**The biaxial strain in the (100) plane required for a set in-plane stress in FeCoNi2 (Pmm2)**

For FeCoNi2 (Pmm2), the in-plane stress depends on the biaxial strain in the (100) plane. Using PBEsol in VASP 6.6.1, we search for the biaxial strain in the (100) plane that gives -8.2 GPa, within 0.7 GPa. Consider only -2.4, -1.2, +1.2 and +2.4 %, since runs at any other setting are not possible here.

At +2.4 %, the calculation yields 5.5 GPa.
The value so far is too high. Since more stretching needs more tensile stress, the next setting is -1.2 %. It gives -3.5 GPa.
The line through the two most recent results meets the target at roughly -3.1 %. Rounded to an available setting, this is -2.4 %, giving -7.8 GPa.
The value is accepted. In total, three runs were made.